This entry tracks a search for the pressure that brings the band gap of SiGePb2C4 (P3m1) to 0.85 eV, within 0.01 eV, using G0W0@PBE calculations in VASP 6.6.1. Structures were relaxed with PBE first, and the properties were then calculated on those fixed structures with a different method. Bear in mind that we can only look at 0, 5, 10 and 15 GPa, since those are the settings for which runs can be done here.

A first calculation at 0 GPa yields 0.79 eV. The first run sat at one end of the available settings and its value came out too low. That leaves only the settings on one side, so the next run uses 5 GPa, which gives 0.85 eV. That is close enough to the target of 0.85 eV, and the search ends.